**Tuning the mean nearest-neighbour distance of PtSe2 (single layer) by strain along the line at right angles to a shortest lattice vector under uniaxial stress**

For PtSe2 (single layer), the strain along the line at right angles to a shortest lattice vector under uniaxial stress is varied until the mean nearest-neighbour distance is 2.5392 Å within 0.0002 Å. All runs use GFN1-xTB in tblite 0.8.0. Runs are possible only at the following settings: -2.4, -1.2, 0, +1.2 and +2.4 %.

A first run at −1.2 % yields 2.5322 Å. The value so far is too low. Since stretching a crystal usually moves its atoms apart, the next run uses 0 %, which gives 2.5385 Å. The last step went the right way but not far enough. At +1.2 % the result is 2.5387 Å. Right direction, too short a step. The next run, at +2.4 %, gives 2.5392 Å. This meets the target within the tolerance. The search ends after four runs.

The following table collects the runs in the sequence in which they were performed.

```
strain (%)  mean nearest-neighbour distance (Å)
−1.2                                     2.5322
0                                        2.5385
1.2                                      2.5387
2.4                                      2.5392
```